Calculations with MS1 in VASP 6.6.1 were used to determine the biaxial strain in the (0001) plane at which Bi2O3 (P31c) attains a minimum direct gap of 1.501 eV, within 0.005 eV. Structural relaxation had been carried out beforehand with PBEsol. Only the settings -3.6, -2.4, -1.2 and 0 % are accessible in the present set of runs.

A first calculation at 0 % results in 1.603 eV. -1.2 % was tried next, because the first run, made at the end of the range of settings, gave a value that was too high and left candidates on one side only. It gave 1.590 eV. The last step went in the right direction but not far enough, so we continued to -2.4 %, which gives 1.583 eV.

Because the previous step did not go far enough, the next run was at -3.6 %. It gives 1.499 eV. With 1.499 eV at -3.6 %, the search ends after four runs. The interpolated setting for exactly 1.501 eV is about -3.57 %.